### Finding the share of Ni replaced by Pd at which FeNi3 (Cu3Au type) reaches a target maximum atomic spin moment

Find the share of Ni replaced by Pd at which FeNi3 (Cu3Au type) has a maximum atomic spin moment of 3.57 μB, within 0.01 μB. The runs use HSE06 in the unnamed plane-wave code. Structures: relaxed with PBEsol before the calculations reported here. We may compute the crystal at 0, 16.7, 66.7, 83.3 and 100 % and at no other setting.

We begin at 66.7 % and obtain 3.70 μB. The value is above the target, but one point gives no direction. A second run at 16.7 % gives 3.57 μB. This lies within the tolerance, so the search ends after two runs.